**Locating the biaxial strain in the (001) plane at which TaNbP2 (Pmm2) reached the desired mean nearest-neighbour distance**

In this section, the biaxial strain in the (001) plane was sought at which the mean nearest-neighbour distance of TaNbP2 (Pmm2) reached 2.5082 Å to within 0.0010 Å. The runs were made with PET-OMAD-S in UPET 0.3.1. Calculations could be performed at -3, -2, -1 and 0 %, and at these settings alone.

At 0 %, the first calculation yielded 2.5146 Å. The current result was too high. As stretching a crystal usually moves its atoms apart, the setting was moved to −2 %, where the value came out at 2.4968 Å. By a linear estimate through the last two points, the target lay at about −0.7 %. At −1 %, the nearest setting that could be used, the result was 2.5085 Å. The result was therefore close enough to the target of 2.5082 Å, and no further runs were made.